### Finding the right biaxial strain in the (001) plane for a chosen strain normal to the plane in Ti3TaSi3Ge (Pmm2)

At what biaxial strain in the (001) plane does the strain normal to the plane of Ti3TaSi3Ge (Pmm2) reach 2.6 %, to within 0.2 %? Calculations with PBEsol in VASP answer the question. The choice is limited, as the calculations can be carried out only at -2.4, -1.2, +1.2 and +2.4 %.

Starting at −1.2 %, we obtain 1.3 %.

At this point the value is too low. It is well established that a crystal that is stretched in a plane usually gets thinner across it, so −2.4 % is the sensible next step. It gives 2.6 %.

Close enough to the target of 2.6 %, that result ends the search.